Question for this entry: at which biaxial strain in the (0001) plane does the minimum direct gap of Hf3Ge3N8 (P-6) come to 1.630 eV (within 0.009 eV)? I answer it with TPSS runs in VASP 6.6.1. The structures are not relaxed at this level. I took them from an r2SCAN relaxation done beforehand. The settings open to me are -3, -2, -1 and 0 %, and nothing else.

First setting tried: 0 %. Result: 1.704 eV. My starting point was already at the end of the range, and the result there was too high. That leaves only one direction to go, so the next run was -2 %, which gave 1.630 eV. Good enough: the result is within tolerance, and I made two runs in total.